This search looks for the shear strain between [001] and [110] at which the mean nearest-neighbour distance of Mg2Sn (antifluorite) hits 2.889 Å to within 0.002 Å, using PET-OMAD-S as implemented in UPET. Only 0, +1.5, +3 and +4.5 % are available as settings for a run.

At 0 % the result is 2.917 Å. With the first run at an end of the range and its value too high, there is just one side left to search. Next in line is +1.5 %, giving 2.905 Å. The linear estimate from the two latest results is about +3.5 %. At +3 %, the nearest available setting, the result is 2.893 Å. Since the last step fell short, the next setting is +4.5 %, beyond it. It yields 2.882 Å. Between the neighbouring settings +3 % and +4.5 % the result passes through 2.889 Å, but neither run lands within the tolerance. The nearest is +3 % with 2.893 Å. A straight line between the two results puts the crossing at about +3.5 %. No setting is found.